Using MACE 0.3.16 and MACE-MPA-0, the elastic constant C44 is calculated for candidates from a set of 11 crystals that contain indium, one at a time, until a value within 3.00 GPa of 61.16 GPa is found. Values of mean nearest-neighbour distance for all candidates are available from earlier calculations and are given in the table.

```json
[
  {"candidate": "In2AuSb3 (P-3m1)", "mean nearest-neighbour distance (Å)": 2.931},
  {"candidate": "InAg5PO6 (P312)", "mean nearest-neighbour distance (Å)": 2.019},
  {"candidate": "Ga4InSbP4 (R3m)", "mean nearest-neighbour distance (Å)": 2.428},
  {"candidate": "AlInO3 (R-3)", "mean nearest-neighbour distance (Å)": 1.950},
  {"candidate": "Mg3InB (Pm-3m)", "mean nearest-neighbour distance (Å)": 2.488},
  {"candidate": "AlGa2InO6 (P-3m1)", "mean nearest-neighbour distance (Å)": 1.981},
  {"candidate": "AlIn3P3N (P3m1)", "mean nearest-neighbour distance (Å)": 2.354},
  {"candidate": "In3Te2S (I4/mmm)", "mean nearest-neighbour distance (Å)": 2.929},
  {"candidate": "AlGa3In4P8 (P3m1)", "mean nearest-neighbour distance (Å)": 2.443},
  {"candidate": "GaInSb2 (P4/mmm)", "mean nearest-neighbour distance (Å)": 2.980},
  {"candidate": "YScIn2O6 (P-3m1)", "mean nearest-neighbour distance (Å)": 2.152}
]
```

The choice is guided by earlier results for crystals that contain indium: in these, the elastic constant C44 is mostly lower where the mean nearest-neighbour distance is larger. The search begins with In2AuSb3, which gives 16.70 GPa. Since the value falls short of the target, the search moves to a smaller mean nearest-neighbour distance. AlIn3P3N, at 2.354 Å, gives 29.03 GPa. Below target. Selecting a smaller mean nearest-neighbour distance: AlGa2InO6, mean nearest-neighbour distance 1.981 Å, result 99.00 GPa. Joining the last two results by a straight line gives a mean nearest-neighbour distance of about 2.183 Å for the target. The closest candidate left is YScIn2O6, at 2.152 Å, which yields 66.13 GPa. The search ends here without a candidate. According to the rule that guided it and the values computed so far, the wanted crystal would have a mean nearest-neighbour distance from 2.152 Å to 2.354 Å, and none of the candidates not yet computed lies in that interval. Of the crystals computed, YScIn2O6 came closest, at 66.13 GPa.